To find which of 13 crystals that contain tantalum reaches a volume per atom of 10.50 Å³ to within 0.20 Å³, candidates were calculated in turn using r2SCAN as implemented in the unnamed plane-wave code. Each candidate's mean atomic mass, which is known in advance, appears in the following table.

| candidate | mean atomic mass (u) |
|---|---|
| TaVN2 (P-6) | 65 |
| TaB (rock salt) | 96 |
| TaNbP2O10 (Pm) | 35 |
| Ta2MoCN2 (Amm2) | 83 |
| Ti2TaC3 (Immm) | 52 |
| TiTa2Al9 (Fmmm) | 54 |
| Ta2VN3 (Amm2) | 76 |
| TaCrMoC3 (P3m1) | 61 |
| TaP (NiAs type) | 106 |
| Ta2NbVC2 (P3m1) | 88 |
| TaNbRuC (P-6m2) | 97 |
| TaWSi2Ge2 (Amm2) | 94 |
| TaV3C4 (Pm-3m) | 48 |

For crystals that contain tantalum, earlier calculations indicate that the volume per atom is mostly larger where the mean atomic mass is higher. The search made use of this.

The search begins with TaNbRuC, which gives 13.78 Å³.

This is too high, so a crystal with a lower mean atomic mass is taken next: TaVN2, with a mean atomic mass of 65 u. It gives 10.45 Å³.

Its result meets the target of 10.50 Å³ within the tolerance, which identifies it as the crystal sought.